**On the strain along [010] under uniaxial stress needed for a given volume per atom in ZrTi3Si8 (Amm2)**

To find the strain along [010] under uniaxial stress that brings the volume per atom of ZrTi3Si8 (Amm2) to 14.795 Å³ within 0.008 Å³, runs with PET-MAD-S 1.6 in UPET are made at several settings. Runs could be performed at -0.8, 0, +0.8 and +1.6 % and at no other settings.

The search begins at +1.6 %, which gives 14.909 Å³. The value so far was too high. Since stretching a crystal usually gives it more volume, the next run moved to 0 %, which gave 14.801 Å³. That result is within the tolerance, and no further runs were needed.